Here is the question. At which biaxial strain in its plane does the minimum direct gap of GeS (single layer) reach 2.030 eV, within 0.008 eV? We answer it with PBE calculations in Quantum ESPRESSO. The catch is that runs exist for -0.75, 0, +0.75 and +1.5 % and for nothing in between.

The first run is at 0 %. It gives 1.917 eV. This falls short. One run cannot show the direction, so we check +0.75 %. It gives 1.973 eV. Draw a straight line through the last two runs. It hits the target at about +1.51 %. The nearest setting we can use is +1.5 %, and it gives 2.026 eV. This meets the target 2.030 eV within the tolerance. No more runs are needed.

Every run described above is in the next table. The rows follow the order of the runs.

| strain (%) | minimum direct gap (eV) |
|---|---|
| 0 | 1.917 |
| 0.75 | 1.973 |
| 1.5 | 2.026 |